Using ABINIT 10.8.3 with PBE, band gap is calculated candidate by candidate to find which of 10 crystals that contain potassium reaches 0.871 eV within 0.100 eV.

For each candidate, the formation energy from earlier calculations is shown below.

```
candidate          structure  formation energy (eV/atom)
K4LiGaF8                C2/m                      −2.769
KYHf2O6               P4/mmm                      −3.129
K2SnI4BrCl              I4mm                      −1.094
K3LiCr2O8              P-3m1                      −2.032
KAlGeO4                 P6_3                      −2.248
KNbO3       cubic perovskite                      −2.502
KAuSeO6                 P312                      −0.548
K2PtBr6                Fm-3m                      −1.097
KNaO            half-Heusler                      −1.018
K2Si3C                   R32                       0.454
```

For crystals that contain potassium, earlier results show that a higher formation energy mostly goes with a smaller band gap. This trend guides the choice of the next candidate.

We begin with K4LiGaF8, obtaining 4.689 eV.

A higher formation energy is needed, and K2Si3C (0.454 eV/atom) is calculated next, returning 0.000 eV.

Following a straight line through the last two results points to a formation energy of roughly −0.145 eV/atom. The nearest candidate, KAuSeO6 with −0.548 eV/atom, gives 1.485 eV.

Combining the completed calculations with the search criterion places the formation energy of the sought crystal between −0.548 eV/atom and 0.454 eV/atom. None of the untested candidates lies within this window. Among the crystals computed so far, KAuSeO6 came closest, with 1.485 eV.